**Search among indium-doped crystals for a given substitution energy**

Target: a substitution energy of 0.485 eV, within 0.100 eV, among 12 indium-doped crystals. Each candidate is calculated separately with PET-OMat-S in UPET 0.3.1. Values of the distance to the site's neighbours from earlier calculations are given for each candidate in the table below.

```
candidate    crystal structure                      defect  mean distance to neighbours (Å)
TaNbSi2C4                 P3m1  In-doped, cell of 32 atoms                             2.21
Sn                      I4/mmm  In-doped, cell of 32 atoms                             3.56
TaMoN2                     P-6  In-doped, cell of 36 atoms                             2.27
SiGe                     P-6m2  In-doped, cell of 36 atoms                             2.58
Ge2Sn4Te5Se               P3m1  In-doped, cell of 36 atoms                             3.24
GaBP2                      R3m  In-doped, cell of 28 atoms                             2.44
SrAl4                   I4/mmm  In-doped, cell of 25 atoms                             2.78
Mg3Zn2O5                  Immm  In-doped, cell of 50 atoms                             2.20
CaZn2Sb2                 P-3m1  In-doped, cell of 30 atoms                             2.88
ZrAl2                 P6_3/mmc  In-doped, cell of 36 atoms                             2.74
CaMg2Bi2                 P-3m1  In-doped, cell of 30 atoms                             3.05
YFe2Si2                 I4/mmm  In-doped, cell of 25 atoms                             2.53
```

In earlier results for indium-doped crystals, distance to the site's neighbours and substitution energy mostly move in opposite directions, with a larger distance to the site's neighbours corresponding to a lower substitution energy. Candidates are chosen accordingly.

First, In-doped Sn is calculated, giving 0.017 eV.

Since the result falls short of the target, the search turns to In-doped Ge2Sn4Te5Se, whose distance to the site's neighbours is smaller, at 3.24 Å. Its result is −0.040 eV.

With In-doped Ge2Sn4Te5Se the result moved away from the target. The dependence on distance to the site's neighbours is only approximate, and further candidates are tried. Since the result falls short of the target, the search turns to In-doped CaZn2Sb2, whose distance to the site's neighbours is smaller, at 2.88 Å. Its result is 0.504 eV.

This crystal satisfies the tolerance for the target value 0.485 eV, which ends the search after three runs.